**Screening of crystals of space group I4/mmm for a given density**

Which of 10 crystals of space group I4/mmm has a density of 4.236 g/cm³, within 0.200 g/cm³? Candidates are run in turn with PBEsol in Quantum ESPRESSO 7.5.

Values of mean atomic mass, available for all candidates, are given in the following table.

<table>
<tr><th>candidate</th><th>mean atomic mass (u)</th></tr>
<tr><td>Nb2Mo</td><td>94</td></tr>
<tr><td>SrCaBi</td><td>112</td></tr>
<tr><td>VMo4Si10</td><td>48</td></tr>
<tr><td>RbAuO</td><td>99</td></tr>
<tr><td>Hf2Ru3N5</td><td>73</td></tr>
<tr><td>Pb4TeSe2S</td><td>143</td></tr>
<tr><td>GaIn2Ag12Sn</td><td>107</td></tr>
<tr><td>Na2PbO2</td><td>57</td></tr>
<tr><td>Rb2MgF4</td><td>39</td></tr>
<tr><td>ScCu2PS2</td><td>45</td></tr>
</table>

The choice of candidates follows a trend seen earlier for crystals of space group I4/mmm. Where the mean atomic mass is higher, the density is mostly higher as well. The first candidate is Rb2MgF4. Its density comes out as 3.992 g/cm³. This is too low, so a crystal with a higher mean atomic mass is next: ScCu2PS2, with 45 u. It gives 4.169 g/cm³. This crystal meets the target, and no further candidates need to be checked.